Calculations with G0W0@PBE, performed in ABINIT, are used to find the pressure that brings the minimum direct gap of CdF2 (fluorite) to 6.477 eV within 0.020 eV. Structural relaxation was carried out with PBEsol before the calculations reported here. The set of settings for which runs are possible is limited to 0, 2.5, 5 and 10 GPa.

Starting at 2.5 GPa, the calculation yields 6.429 eV. As the value is too low and one run gives no indication of the direction to take, the calculation is repeated at 0 GPa, yielding 6.339 eV. A linear estimate from the last two runs places the target at about 3.8 GPa. The calculation is therefore performed at 5 GPa, the closest available setting, and yields 6.508 eV. No setting was found within the tolerance. The target, 6.477 eV, falls between the values for the neighbouring settings 2.5 GPa and 5 GPa, of which 5 GPa comes closest with 6.508 eV. A straight line between them gives the target at approximately 4.0 GPa.